To find which of 10 crystals of space group Imm2 that contain sulfur has a density of 5.13 g/cm³ within 0.04 g/cm³, calculations with MACE-MPA-0 in MACE 0.3.16 were carried out candidate by candidate. The following table gives the known mean atomic mass of every candidate.

| candidate | mean atomic mass (u) |
|---|---|
| Sn5Se2S3 | 84.77 |
| Cu2GeS3 | 49.32 |
| Ge5Se2S3 | 61.73 |
| Zn5Se2S3 | 58.10 |
| Pb5Se2S3 | 129.01 |
| Zn3TeSeS | 72.46 |
| Zn2CdHg2S5 | 80.47 |
| Na2Bi2SO3 | 68.00 |
| MgZn2Hg2S5 | 71.65 |
| Sr2OsS2O2 | 65.94 |

For crystals of space group Imm2 that contain sulfur, earlier results indicate that the density is mostly higher where the mean atomic mass is higher. This was taken into account when the candidates were chosen. The calculation for Ge5Se2S3, taken first, gave 4.75 g/cm³. A crystal with a higher mean atomic mass was needed after this low value, and MgZn2Hg2S5, at 71.65 u, was calculated, giving 5.10 g/cm³. Since the result corresponds to the target of 5.13 g/cm³, this crystal was taken as the one sought.